Of 14 crystals of space group P31m, one is sought whose volume per atom comes to 35.06 Å³, within 0.50 Å³. Each candidate is calculated in turn with PBE in the unnamed plane-wave code. The mean atomic mass of each candidate is already known:

| candidate | mean atomic mass (u) |
|---|---|
| Al5BAs6 | 49.6 |
| ZnBe5Se6 | 48.7 |
| MgZn2S3 | 41.9 |
| Al2GaN3 | 27.6 |
| Zn2BeSe3 | 62.8 |
| Be5Te | 28.8 |
| AlGa5P6 | 46.8 |
| Zn5CdSe6 | 76.1 |
| MgZn5S6 | 45.3 |
| Sn3Se2 | 102.8 |
| Mg2ZnS3 | 35.0 |
| Al5GaP6 | 32.5 |
| Al5GaAs6 | 54.5 |
| B5C2 | 11.2 |

For crystals of space group P31m, earlier results link a higher mean atomic mass to a larger volume per atom in most cases. The choice of the next candidate follows this trend.

First comes Zn5CdSe6. Its volume per atom is 24.51 Å³. To raise the result, a crystal with a higher mean atomic mass is taken: Sn3Se2 (102.8 u). Its result is 34.77 Å³. This crystal meets the target of 35.06 Å³ within the tolerance and is the one that was looked for.